Calculations with SevenNet-l3i5 in SevenNet 0.13.0 were made one candidate at a time to find which of 14 crystals of four elements had a maximum zone-centre phonon frequency without LO shift of 555 cm⁻¹, with a tolerance of 20 cm⁻¹. Previous calculations supplied the bulk modulus of all candidates, which are set out in the following table.

```
candidate	structure	bulk modulus (GPa)
Ba2TiCrO6	P4/mmm	151.75
Zr2Hf4C3N3	Pm	237.99
Mg2Hg2SeS3	P3m1	48.13
Li2Zn2AgAu	P-6m2	64.84
YNbGe2O8	I-4	187.05
Zr4Ti4Ag3Au	I4mm	113.62
ZrHfCN	P4/mmm	256.02
Al3In2CuO8	Cm	146.54
Mg6Te4SeS	P3	35.27
Co3PdSi3Ge	Pm	158.76
AlGa3In2P6	P3m1	62.90
AlGa2InSe6	Cm	19.40
CaSc2ZrO6	R3	147.72
HfZn4SnO8	P2/m	149.04
```

Earlier results for crystals of four elements had shown that those with a higher bulk modulus mostly had a higher maximum zone-centre phonon frequency without LO shift, and this guided the choice.

1. Starting with YNbGe2O8, the calculation gave 743 cm⁻¹.
2. As the value was above the target, Zr4Ti4Ag3Au was calculated next, having a lower bulk modulus, 113.62 GPa. It gave 220 cm⁻¹.
3. A straight line through the last two results put the target at a bulk modulus of about 160.65 GPa. Of the candidates left, Co3PdSi3Ge came nearest, at 158.76 GPa, and it gave 419 cm⁻¹.

The search concluded after three runs without identifying the crystal. The interval from 158.76 GPa to 187.05 GPa was where its bulk modulus should have fallen, as judged from the results and the rule that had directed the search. None of the untried candidates had a value in that range. The closest value recorded was 419 cm⁻¹, belonging to Co3PdSi3Ge.